# Biaxial strain in the (001) plane required for a target volume per atom in PdPt (P4/mmm)

To find at which biaxial strain in the (001) plane the volume per atom of PdPt (P4/mmm) comes to 15.463 Å³, within 0.010 Å³, we ran calculations with PBE in VASP. Only the settings -0.75, 0, +0.75 and +1.5 % can be used for the calculations.

A first run at 0 % gives 15.389 Å³.

The value so far is too low. Since stretching a crystal usually gives it more volume, the next run moves to +0.75 %, which gives 15.459 Å³. At +0.75 %, the result is 15.459 Å³, which meets the target. The search took two runs.